We have 12 germanium-doped crystals and want one whose substitution energy is 3.84 eV, give or take 0.20 eV. We calculate the substitution energy for one candidate after another with PBEsol in VASP.

We know the distance to the site's neighbours of every candidate from earlier calculations. The table shows them.

| candidate | crystal structure | defect | mean distance to neighbours (Å) |
|---|---|---|---|
| Hf3Si3N8 | C2 | Ge-doped, cell of 28 atoms | 1.94 |
| Sc2AlSi2 | P4/mbm | Ge-doped, cell of 30 atoms | 2.64 |
| Al4GaP5 | I-4 | Ge-doped, cell of 30 atoms | 2.44 |
| Ti3AlCo4 | Im-3m | Ge-doped, cell of 32 atoms | 2.50 |
| AlIn2N3 | P3m1 | Ge-doped, cell of 24 atoms | 1.99 |
| Ga2HgTe4 | I-4 | Ge-doped, cell of 35 atoms | 2.70 |
| Al3SbAs2 | P3m1 | Ge-doped, cell of 24 atoms | 2.45 |
| LiAl4Cu3O8 | C2 | Ge-doped, cell of 32 atoms | 1.81 |
| CaAl2 | cubic Laves | Ge-doped, cell of 24 atoms | 2.84 |
| ZnAg2SnS4 | I-4 | Ge-doped, cell of 32 atoms | 2.25 |
| AlGa3P4 | P-42m | Ge-doped, +2.4% biaxial strain in the (001) plane, cell of 32 atoms | 2.42 |
| Mg4InSb | R-3m | Ge-doped, cell of 24 atoms | 2.84 |

For germanium-doped crystals, earlier results tell us something useful: when the distance to the site's neighbours is larger, the substitution energy is mostly lower. So we let the distance to the site's neighbours steer the search.

Our first calculation, for Ge-doped ZnAg2SnS4, gives a substitution energy of 0.08 eV. Since we're below the target, we try Ge-doped Hf3Si3N8, with its smaller distance to the site's neighbours of 1.94 Å. It gives 1.71 eV. That is too low, so we pick a crystal with a smaller distance to the site's neighbours: Ge-doped LiAl4Cu3O8, at 1.81 Å, which gives 4.92 eV. So here is where the search ends. The results so far and the rule we follow put the distance to the site's neighbours we want between 1.81 Å and 1.94 Å, but none of the untried candidates falls in that window. The closest we get is Ge-doped LiAl4Cu3O8's, at 4.92 eV.